The aim is a density of 3.148 g/cm³ (tolerance 0.080 g/cm³) for ScAlCl6 (R-3), to be reached by adjusting the share of Cl replaced by Br. All runs are carried out with UPET at the PET-OMat-S level. The available settings are restricted to 0, 33.3, 66.7, 83.3 and 100 %.

The first run, at 83.3 %, gives 3.841 g/cm³.

The value is above the target, and the direction of change is not yet known, so 33.3 % is tried next. It gives 3.092 g/cm³.

With 3.092 g/cm³ at 33.3 %, the result lies within the tolerance, and the search ends after two runs.